Calculations with PBEsol in VASP are run on one candidate at a time to find which of 12 caesium-doped crystals has a maximum gap near the Fermi level of 2.9 eV, within 0.2 eV. For each candidate, the distance to the site's neighbours is already available from earlier calculations and is collected in the table that follows.

```
candidate   crystal structure                      defect  mean distance to neighbours (Å)
KNaMg2F6               P4/mmm  Cs-doped, cell of 40 atoms                           2.9075
AgCl                rock salt  Cs-doped, cell of 32 atoms                           3.3795
K2SnCl6                P2_1/c  Cs-doped, cell of 36 atoms                           3.4937
K3Nb3B2O12               P31m  Cs-doped, cell of 40 atoms                           3.1256
K3NaS2O8                P-3m1  Cs-doped, cell of 42 atoms                           2.7792
KNiPS4               P4_2/mnm  Cs-doped, cell of 28 atoms                           3.5522
K2PtCl6                 Fm-3m  Cs-doped, cell of 36 atoms                           3.5268
Rb2PtCl6                Fm-3m  Cs-doped, cell of 36 atoms                           3.5556
BaSr3F8                 Pm-3m  Cs-doped, cell of 24 atoms                           2.8084
KCl                 rock salt  Cs-doped, cell of 32 atoms                           3.2868
RbYS2                    R-3m  Cs-doped, cell of 28 atoms                           3.3268
BaSrTiSnO6              F-43m  Cs-doped, cell of 40 atoms                           2.9792
```

Earlier results for caesium-doped crystals show that those with a larger distance to the site's neighbours mostly have a smaller maximum gap near the Fermi level, and this guided the choice of candidates.

For Cs-doped K3Nb3B2O12, the first crystal tried, the result is 2.4 eV. Since the value lies below the target, the search moves to a smaller distance to the site's neighbours and takes Cs-doped BaSrTiSnO6 (2.9792 Å), which yields 3.0 eV. That result matches the target of 2.9 eV, so this crystal is the one that was sought.